Tuning the mean nearest-neighbour distance of HfTaTe4 (single layer) by biaxial strain in its plane

Using PBE in GPAW 26.7.0, I searched for the biaxial strain in its plane at which HfTaTe4 (single layer) has a mean nearest-neighbour distance of 2.841 Å, within 0.001 Å. The answer has to come from runs at 0, +1, +2 and +3 %, as I cannot run at any other setting.

I started at 0 %, which gives 2.835 Å. So far the value is too low. Since stretching a crystal usually moves its atoms apart, I moved to +2 %, which gives 2.847 Å. A straight line through the last two runs reaches the target at about +1.0 %. The nearest setting available is +1 %, which gives 2.841 Å. With this result the search is finished, after three runs in total.